Here the pressure serves as the setting to be tuned. The goal is a volume per atom of 16.766 Å³ for SrNbSeO2 (P4/mmm), within 0.100 Å³, as calculated with AM05 in VASP. The available runs cover the settings 0, 5, 10 and 15 GPa. No other setting can be run.

At 15 GPa, the result is 15.493 Å³. The value obtained so far was too low. It is known that pressure lowers the volume per atom. The next run therefore used 10 GPa, on the side this points to. It gave 15.954 Å³. Drawing a straight line through the last two points places the target near 1.2 GPa. At 0 GPa, the nearest setting, the result is 17.169 Å³. Following a straight line through the two latest results, the target should lie near 3.3 GPa. The run is made at 5 GPa and yields 16.500 Å³. Between the neighbouring settings 0 GPa and 5 GPa, the result passes the target of 16.766 Å³. Neither of the two results is close enough to count. The closest is the one for 5 GPa, at 16.500 Å³. The target would be reached at about 3.0 GPa if the result varied linearly between them.